Which of 11 crystals that contain gallium comes to an elastic constant C33 of 292 GPa, within 10 GPa, was determined through successive PET-OMAD-S calculations in UPET, one candidate per run.

The table below lists the candidates together with their mean nearest-neighbour distance, taken from earlier calculations.

```
candidate    structure  mean nearest-neighbour distance (Å)
Ga2In3N5           R3m                               2.0261
Ga6SbAs2P3        P3m1                               2.4012
GaAuO2            R-3m                               2.0166
GaPt6As         P4/mmm                               2.7534
AlGa2P3          I-4m2                               2.3582
Ga3AlAs4           R3m                               2.4528
Ga3In4Sb7          R3m                               2.7171
Y2GaN3           P-3m1                               2.3049
Al2Ga2InSb5        R3m                               2.6702
AlGa3InAs5         R3m                               2.4695
Al5GaN6         P4/mmm                               2.0192
```

Earlier results for crystals that contain gallium show that those with a larger mean nearest-neighbour distance mostly have a lower elastic constant C33, and this trend guided the choice.

1. The initial candidate, Ga3AlAs4, has a calculated elastic constant C33 of 130 GPa.
2. The value being too low, the search turns to Ga2In3N5, which has a smaller mean nearest-neighbour distance (2.0261 Å). Its calculated value is 289 GPa.

This crystal is therefore the one that was sought, and the search ended there.